I am searching for the biaxial strain in the (0001) plane that brings the Fermi velocity of NbMoN2 (P-3m1) to 5.542 ×10⁵ m/s, within 0.020 ×10⁵ m/s. Each run is a PBE calculation in GPAW. For this, I am restricted to runs at -0.8, 0, +0.8 and +1.6 %.

Starting at +0.8 %, I get 5.690 ×10⁵ m/s. That is too high, and one run does not tell me which way to go, so I made a second run at −0.8 %. It gives 5.924 ×10⁵ m/s. The linear estimate from the last two runs is about +1.81 %. I used +1.6 %, the closest setting, and got 5.546 ×10⁵ m/s. This is within tolerance, so the search ends after three runs.